Which of these 16 crystals that contain tin has a band gap of 2.78 eV, within 0.40 eV? We find out by calculating one candidate after another with G0W0@HSE06 in VASP 6.6.1. Before these calculations, the structures had been relaxed with HSE06.

For each candidate we already have the mean atomic mass:

| candidate | mean atomic mass (u) |
|---|---|
| Ti2SnPbO6 (I4mm) | 51.8 |
| BaSnO3 (cubic perovskite) | 60.8 |
| BaCaSn2O6 (P4/mmm) | 51.1 |
| Ba2ZrSnO6 (Fm-3m) | 58.1 |
| Cd2Ag4GeSnS8 (Pm) | 69.0 |
| SnSe2 (I-42d) | 92.2 |
| SnO2 (rutile) | 50.2 |
| Li6SiSn2F18 (P3) | 24.0 |
| Li8ZrSnO8 (Amm2) | 21.9 |
| Li8SiSnO8 (Amm2) | 18.4 |
| CaSn2PbO6 (P4/mmm) | 58.1 |
| Sr2ZrSnO6 (P4/mmm) | 48.1 |
| Li2SnF6 (P321) | 27.4 |
| ZrSnPb2O6 (P4/mmm) | 72.0 |
| CdAg2SnTe3S (Cc) | 107.7 |
| BaSnPbO4 (Cmc2_1) | 75.3 |

For crystals that contain tin, earlier results point one way: a higher mean atomic mass mostly comes with a smaller band gap. The choice of candidate follows this.

Starting with SnO2, we get a band gap of 3.55 eV.

Since that is too high, we pick a crystal with a higher mean atomic mass, namely Ba2ZrSnO6 at 58.1 u. It gives 6.67 eV.

The rule of thumb fails for Ba2ZrSnO6: its result moves away from the target. The mean atomic mass is not the whole story, and we keep going. Since that is too high, we pick a crystal with a higher mean atomic mass, namely SnSe2 at 92.2 u. It gives 2.84 eV.

That matches the target of 2.78 eV, so this crystal is the one, found after three runs.